Using r2SCAN+rVV10 in the unnamed code, we search 10 crystals that contain silver for one with a longitudinal speed of sound of 3.947 km/s, allowing a deviation of 0.060 km/s. Candidates are calculated one at a time. For each candidate we already have the volume per atom from previous calculations:

```json
[
  {"candidate": "In2CuAgSe4 (I-4)", "volume per atom (Å³)": 25.8},
  {"candidate": "NaAgSe (P4/nmm)", "volume per atom (Å³)": 21.2},
  {"candidate": "Cs4Ag3AuO4 (Fmm2)", "volume per atom (Å³)": 26.2},
  {"candidate": "In2Ag3BiO6 (C2/m)", "volume per atom (Å³)": 15.6},
  {"candidate": "Cs4AgAu3O4 (Fmm2)", "volume per atom (Å³)": 26.1},
  {"candidate": "Cu3AgO2 (R-3m)", "volume per atom (Å³)": 13.9},
  {"candidate": "AgAu3O2 (R-3m)", "volume per atom (Å³)": 17.4},
  {"candidate": "InAgSe2 (I-42d)", "volume per atom (Å³)": 27.6},
  {"candidate": "Cs2AgAuO2 (Fmmm)", "volume per atom (Å³)": 26.1},
  {"candidate": "CsAgO (I4/mmm)", "volume per atom (Å³)": 26.2}
]
```

For crystals that contain silver, a larger volume per atom has mostly gone together with a lower longitudinal speed of sound in earlier results, and this helps us decide which candidate to try. The search starts with NaAgSe, which gives 3.577 km/s. Too low. The next choice is AgAu3O2, with a smaller volume per atom of 17.4 Å³, and it yields 2.862 km/s. Here the rule of thumb fails: the result for AgAu3O2 lies further from the target. Other things besides the volume per atom matter, and we go on. Since the result is below the target, we look for a smaller volume per atom. Cu3AgO2, at 13.9 Å³, gives 3.950 km/s. This crystal is the one we were looking for, so the search ends after three runs.